## Ga3AlN4 (Cm): volume per atom controlled by biaxial strain in the (100) plane

At what biaxial strain in the (100) plane does Ga3AlN4 (Cm) have a volume per atom of 12.02 Å³, within 0.03 Å³? Calculations with PBE in VASP 6.6.1 answer this. Of all possible settings, only 0, +1, +2 and +3 % are covered by calculations.

A first calculation at 0 % returns 11.48 Å³. So far the result is too low, and stretching a crystal usually gives it more volume. The search therefore moves to +1 %, which gives 11.66 Å³. Drawing a straight line through the two latest results puts the target near +3.0 %. At +3 %, the nearest setting, the result is 12.01 Å³. That result meets the target of 12.02 Å³ within the tolerance, so no further runs are needed.